# Locating the strain along [100] under uniaxial stress at which B3PN2 (I-4m2) reached the desired lattice thermal conductivity at 300 K

We sought the strain along [100] under uniaxial stress at which B3PN2 (I-4m2) had a lattice thermal conductivity at 300 K of 145.7 W/(m K), within 4.0 W/(m K), and answered the question with PBEsol in Quantum ESPRESSO. No settings other than 0, +1.5, +3 and +4.5 % could be used for the runs.

The search began at 0 %, where the value came out at 190.4 W/(m K). The first run used the extreme setting at one end of the available range, and its value was already too high. Only settings on one side of it could therefore bring the value down, and the next run used +1.5 %, which gave 170.8 W/(m K). By a linear estimate through the last two points, the target lay at about +3.4 %. At +3 %, the nearest setting that could be used, the result was 143.7 W/(m K). This lay within the tolerance of the target, and the search ended there after three runs.